Target density of GaBAs2 (R3m) and the corresponding biaxial strain in the (0001) plane

Calculations with r2SCAN in VASP were used to find the biaxial strain in the (0001) plane at which GaBAs2 (R3m) attains a density of 5.071 g/cm³, within 0.010 g/cm³. Runs are restricted to the settings 0, +0.8, +1.6 and +2.4 %.

Initially, a value of 5.202 g/cm³ was obtained at +0.8 %. Because stretching a crystal usually lowers its density, a value that is too high indicates on which side the next setting should lie. Accordingly, +2.4 % was tried, with a result of 5.067 g/cm³. At +2.4 %, the result of 5.067 g/cm³ satisfies the target of 5.071 g/cm³, so that two runs sufficed.